# Which biaxial strain in the (110) plane gives NaCl (rock salt) the wanted band gap

This search looks for the biaxial strain in the (110) plane that gives NaCl (rock salt) a band gap of 7.98 eV, within 0.01 eV. Each run is a calculation with G0W0@PBE in VASP 6.6.1. Before these calculations, the structures had already been relaxed with PBEsol. The calculations could be run only at 0, +0.75, +1.5 and +2.25 %.

At 0 %, the first calculation yields 8.04 eV.

The first run sat at one end of the range of settings, and its result came out too high. That leaves settings on one side only. The next run, at +0.75 %, gives 7.98 eV.

That counts as a match for 7.98 eV. The search stops after two runs.